At which biaxial strain in its plane does the band gap of SnO (single layer) reach 3.015 eV, within 0.006 eV? We answer this with PBEsol calculations in FLEUR. The atomic positions and cells had been relaxed with r2SCAN before these runs. Only a fixed set of settings can be used. These are -1.2, 0, +1.2 and +2.4 %.

We start at 0 %. The result is 3.002 eV. Too low. With only one point, the direction is unclear. A run at +2.4 % gives 2.752 eV. The direction was wrong. We turn around and try -1.2 %. It gives 3.016 eV. The value matches 3.015 eV within the tolerance, and no further run is needed.